We want the pressure at which Si3N4 (P6_3/m) has a lattice parameter a of 7.613 Å, give or take 0.005 Å. I used PBEsol in GPAW 26.7.0 to find it. I can only run it at 0, 3, 6 and 9 GPa.

I started at 0 GPa. That gives 7.648 Å. Right now the value is too high. Since pressure usually shortens the lattice parameters, I moved to 6 GPa. The value there is 7.585 Å. From the last two runs, a linear estimate gives about 3.3 GPa. The closest available choice is 3 GPa. The result there is 7.616 Å. This one is within the tolerance. The search is finished.